Target: effective hole mass of 0.454 mₑ, tolerance 0.100 mₑ, among 14 crystals of three elements. Effective hole mass is computed per candidate, using optB86b-vdW in VASP 6.6.1. These calculations start from structures relaxed with PBE. Earlier calculations supply minimum direct gap for all candidates, listed below.

| candidate | minimum direct gap (eV) |
|---|---|
| ZrSiC2 (Cm) | 0.348 |
| HfGeO4 (I4_1md) | 1.766 |
| AlBiO3 (R32) | 1.301 |
| LuAlO3 (R32) | 4.239 |
| Au2PbS3 (Cc) | 0.336 |
| Sc4InN5 (R-3m) | 1.412 |
| HfTi3O8 (C2/m) | 1.902 |
| HfSiO4 (Pmc2_1) | 4.811 |
| GeSe4C (Cc) | 1.185 |
| Si9Ge3N16 (P1) | 3.832 |
| GeTe4C (Cc) | 0.504 |
| Hf2SiN4 (I-42d) | 1.716 |
| InCu7O4 (C2/m) | 0.699 |
| Si3CO8 (C2/m) | 3.297 |

For crystals of three elements, a larger minimum direct gap has mostly gone with a larger effective hole mass in earlier results. That trend steers the selection. Run 1, ZrSiC2: 1.625 mₑ. Result too high. Next candidate Au2PbS3, minimum direct gap 0.336 eV, smaller than before. Result 0.385 mₑ. The result is close enough to 0.454 mₑ, so this crystal is the one. Search finished.